**Reaching a target minimum direct gap in YAl3Ga2N6 (P3m1) by varying the biaxial strain in the (0001) plane**

This study searches for the biaxial strain in the (0001) plane that brings the minimum direct gap of YAl3Ga2N6 (P3m1) to 1.376 eV, to within 0.040 eV, using SCAN calculations in VASP 6.6.1. Structural relaxation was carried out in advance with PBEsol, and the values were calculated for those structures. Runs can be performed at -3.6, -2.4, -1.2 and 0 %, and at no settings in between.

We start at 0 %, where the calculation yields 1.529 eV. The opening run sat at one end of the available settings, and the value it produced was too high. The remaining candidates all lie on one side, so -2.4 % comes next. Its result is 1.146 eV. A straight line through the last two runs reaches the target at about -1.0 %. The nearest available setting is -1.2 %, which gives 1.379 eV. Since this falls within the tolerance, the search is finished.